### Candidates among crystals that contain scandium for a required mean nearest-neighbour distance

Which of 9 crystals that contain scandium has a mean nearest-neighbour distance of 2.25 Å, within 0.02 Å? The mean nearest-neighbour distance is calculated with HSE06 in VASP, one candidate at a time. Known values of the mean atomic mass are given for all candidates in the following table.

| candidate | mean atomic mass (u) |
|---|---|
| Li2ScInS4 (P222_1) | 37.7 |
| ScRhTe (half-Heusler) | 91.8 |
| ScGaN2 (R-3m) | 35.7 |
| LaScO3 (R-3c) | 46.4 |
| Sc2GaInN4 (P4mm) | 41.3 |
| Sc3Al3WO12 (R3) | 31.1 |
| ScAuTe2 (R-3m) | 124.3 |
| Sc2CuAgS4 (P222_1) | 48.7 |
| ScN (rock salt) | 29.5 |

The choice is guided by earlier results for crystals that contain scandium, in which the mean nearest-neighbour distance is mostly larger where the mean atomic mass is higher.

Starting with ScRhTe, the result is 2.71 Å. Since the result is too high, a lower mean atomic mass is required. The candidate Li2ScInS4 (37.7 u) gives 2.45 Å. The value exceeds the target. Next, ScN is chosen for its lower mean atomic mass (29.5 u), and 2.25 Å is obtained. This crystal is accordingly taken as the one that was looked for, and no further crystals are examined.